Among 12 crystals with the zinc-blende structure, we search for one with an elastic constant C12 of 120.09 GPa within 5.00 GPa, calculating each candidate separately with r2SCAN+D4 in VASP. Here are the candidates together with their mean nearest-neighbour distance, taken from earlier calculations.

| candidate | mean nearest-neighbour distance (Å) |
|---|---|
| InN | 2.161 |
| GaAs | 2.443 |
| GaN | 1.945 |
| MgTe | 2.787 |
| CdTe | 2.828 |
| BN | 1.562 |
| AlN | 1.886 |
| BeSe | 2.230 |
| BeTe | 2.442 |
| CdSe | 2.648 |
| MgO | 1.969 |
| ZnSe | 2.443 |

Here we rely on earlier results for crystals with the zinc-blende structure, in which a larger mean nearest-neighbour distance mostly goes together with a lower elastic constant C12.

The first candidate is ZnSe, whose elastic constant C12 comes out as 55.16 GPa.

Too low, then. Next is MgO, whose mean nearest-neighbour distance of 1.969 Å is smaller, and it yields 115.62 GPa.

With this crystal the search ends after two runs.